# Selecting from crystals of space group P4/mmm by their volume per atom

The aim is to find, among 11 crystals of space group P4/mmm, a crystal whose volume per atom is 11.2 Å³ within 1.0 Å³. We calculate one candidate after another, using PBE in VASP. For every candidate we already know the mean atomic mass, given in the following table.

```
candidate,mean atomic mass (u)
Rb2CdSnBr6,88
CaHfSO2,57
CsRb,109
CaTiTeO2,50
AlNiBi2O6,60
Ba2NbRuO6,56
Ba2HfTaO6,73
SrSnSe2,91
CsSnIBrCl,99
La2VCrO6,48
Na6IBrO2,38
```

Previous results for crystals of space group P4/mmm point to a simple trend, in which those with a higher mean atomic mass mostly also have a larger volume per atom. The choice of candidates follows this trend. The first candidate is Rb2CdSnBr6, and its volume per atom comes out as 37.6 Å³. The result is above the target, so we pick a crystal with a lower mean atomic mass. AlNiBi2O6, at 60 u, gives 11.0 Å³. Its value matches the target of 11.2 Å³ within the tolerance, so this is the crystal the search was meant to find.